For PbTiO3 (cubic perovskite), we look for the pressure that gives a minimum direct gap of 1.434 eV within 0.007 eV, using PBEsol calculations in VASP. The setup permits runs at 0, 4, 8, 12 and 16 GPa. No intermediate or further settings enter the calculation.

The first run, at 0 GPa, gives 1.536 eV. The first run uses the outermost setting and returns a value that is too high, so every remaining candidate lies on one side of it. The next run uses 8 GPa and gives 1.469 eV. The last two runs define a line that meets the target at roughly 12.2 GPa. We take the nearest setting, 12 GPa, and get 1.434 eV. This lies within the tolerance, and the search ends after three runs.